Goal: a transverse strain of 0.205 % for TiAl (P4/mmm), within 0.040 %, by adjusting the strain along [001] under uniaxial stress. Calculations: EAM, LAMMPS 22 Jul 2025. Runs are possible at -1, -0.5, +0.5 and +1 % and at no other settings.

I started at +1 %, which gives -0.366 %. The result so far is too low. Since a crystal that is stretched in one direction usually shrinks across it, I moved to +0.5 %, which gives -0.183 %. Drawing a straight line through the last two results puts the target near -0.56 %. So next is -0.5 %, giving 0.191 %. That is within the tolerance, so the search ends here.